### Locating the number of layers at which MoS2 (P6_3/mmc) reaches a set band gap

The question for MoS2 (P6_3/mmc) is which number of layers gives a band gap of 1.9 eV within 0.1 eV. Runs with r2SCAN+rVV10 in VASP 6.6.1 settle it. All crystals entered the calculations in structures previously relaxed with PBE+D3(BJ). Only the settings 1, 2, 3 and 5 layers can be computed, and the search is restricted to them.

Starting from 5 layers, the calculation returns 1.0 eV. Run one was made at the edge of the available settings. Its value was too low, which leaves settings on one side only. Setting 3 layers comes next and gives 1.1 eV. The change was in the right direction but too small. The next run, at 1 layer, yields 1.9 eV. At 1 layer the result, 1.9 eV, is close enough to 1.9 eV. That ends the search after three runs.